Out of 9 point defects in crystals that contain cadmium, the aim was to find one with a change in volume per atom of -2.0 %, allowing 0.2 %. Candidates were calculated one after another with LDA in SIESTA.

The table below lists the distance to the site's neighbours of each candidate, taken from earlier calculations.

| candidate | crystal structure | defect | mean distance to neighbours (Å) |
|---|---|---|---|
| CdAs2 | I4_122 | Zn-doped, cell of 24 atoms | 2.54 |
| ZnIn4CdO8 | F-43m | 6.25% N | 2.15 |
| CdCu2SnTe4 | I-42m | Mg-doped, cell of 32 atoms | 2.77 |
| MgCdI2Br2 | Pmm2 | S-doped, cell of 24 atoms | 2.42 |
| Ca2Cd6SiGe | P4mm | 16.7% In | 2.92 |
| CdHgTeS | R3m | Ag-doped, cell of 28 atoms | 2.63 |
| Zn3Cd2Te5 | I-4m2 | 10% I | 2.88 |
| Cd3Te2Se | P3m1 | Bi-doped, cell of 36 atoms | 2.80 |
| Cd4PbSe5 | Imm2 | 12.5% Al | 2.40 |

The choice was guided by earlier results for point defects in crystals that contain cadmium: among them, a larger distance to the site's neighbours mostly came with a larger change in volume per atom.

For the first candidate, S-doped MgCdI2Br2, the calculation gave -2.7 %. The value lay below the target, so the search moved to a larger distance to the site's neighbours. For Zn-doped CdAs2, with 2.54 Å, the calculation gave -2.0 %. The result was within the tolerance of the target, which identified this crystal as the one sought.